## Co2Ru (CdI2 type): the share of Co replaced by Rh that gives the wanted volume per atom

The aim is a volume per atom of 12.0 Å³ for Co2Ru (CdI2 type), within 0.1 Å³. The share of Co replaced by Rh required is searched for with PBEsol in VASP 6.6.1. No settings other than 0, 25, 50, 75 and 100 % were considered in the runs.

The search is started at 50 %, which gives 12.5 Å³. As the result is too high and its dependence on the setting is not yet known, 100 % is tried as a second point. It yields 13.4 Å³. A straight line through the last two runs reaches the target at about 22 %. The nearest available setting, 25 %, gives 12.0 Å³. The target of 12.0 Å³ is met within the tolerance, and the search is stopped.